### Selection among films with (100) faces of a crystal with a prescribed ionisation energy

It is asked which of 12 films with (100) faces has an ionisation energy of 7.39 eV, within 0.10 eV. The ionisation energy is calculated with r2SCAN in the unnamed code for one candidate at a time.

Earlier calculations provide the mean nearest-neighbour distance for every candidate. These values are collected in the following table.

```
candidate        crystal structure    film  mean nearest-neighbour distance (Å)
SrTiO3(100)                 I4/mcm   8.2 Å                               1.9970
Ag2HgGeSe4(100)              I-42m   8.8 Å                               2.4462
LaTaSiGeO8(100)              I-4m2   6.9 Å                               1.7743
GeO2(100)                   rutile  11.1 Å                               1.8500
BiVO4(100)                I4_1/amd   3.7 Å                               1.7940
Al5As2P3(100)                 Imm2   7.9 Å                               2.3516
Sr2TaGaO6(100)                I4/m   5.5 Å                               1.9841
Al4GaP5(100)                  Imm2   7.8 Å                               2.3293
MgZn4S5(100)                  Imm2   7.6 Å                               2.2875
NbGaO4(100)                  I-4m2   7.6 Å                               1.8844
ScTaO4(100)                   Cmmm  13.3 Å                               1.9180
CdSn2O3(100)                  C2/m  13.7 Å                               2.1309
```

Earlier results for films with (100) faces show that those with a larger mean nearest-neighbour distance mostly have a lower ionisation energy. This is used to guide the choice of candidates.

The first candidate is ScTaO4(100), for which an ionisation energy of 7.01 eV is obtained.

A crystal with a smaller mean nearest-neighbour distance is needed because the last value is too low. The choice falls on NbGaO4(100) (mean nearest-neighbour distance 1.8844 Å), which gives 7.44 eV.

With this, the crystal that was sought has been found.